This section identifies a crystal among 11 crystals that contain zinc whose maximum zone-centre phonon frequency without LO shift equals 192 cm⁻¹ within 10 cm⁻¹. Each candidate is calculated in turn with MACE-MPA-0 in MACE 0.3.16.

The table below gives the volume per atom of every candidate from earlier calculations.

```
candidate           volume per atom (Å³)
Ba2ZnSeO6 (Fm-3m)                  13.34
MgZn3O4 (Cm)                       12.34
CaZn5CdFe5 (P3m1)                  15.77
Zn2Cd2SO3 (P4/mmm)                 13.92
Zn7CuO8 (Amm2)                     12.40
ZnPb6Te7 (R-3m)                    33.60
MgZnSn2O4 (Pmmm)                   13.72
Nd2VZnO6 (P4/mmm)                  12.04
ZnO (zinc blende)                  12.43
Zn2HgSe2S (Imm2)                   24.72
Mg2ZnBeTe4 (R3m)                   30.27
```

The choice of candidates follows a trend seen in earlier results for crystals that contain zinc. In these, a larger volume per atom usually comes with a lower maximum zone-centre phonon frequency without LO shift. For MgZn3O4, the first candidate, the calculation gives 510 cm⁻¹. To bring the value down, we move to Mg2ZnBeTe4, which has a larger volume per atom (30.27 Å³). Its result is 478 cm⁻¹. This is too high, so we turn to a crystal with a larger volume per atom: ZnPb6Te7, with a volume per atom of 33.60 Å³, gives 139 cm⁻¹. The search ends here without a match. Taken together with the rule that guides the search, the results so far place the wanted crystal at a volume per atom between 30.27 Å³ and 33.60 Å³, yet none of the untried candidates lies in that range. The closest result is that of ZnPb6Te7, with 139 cm⁻¹.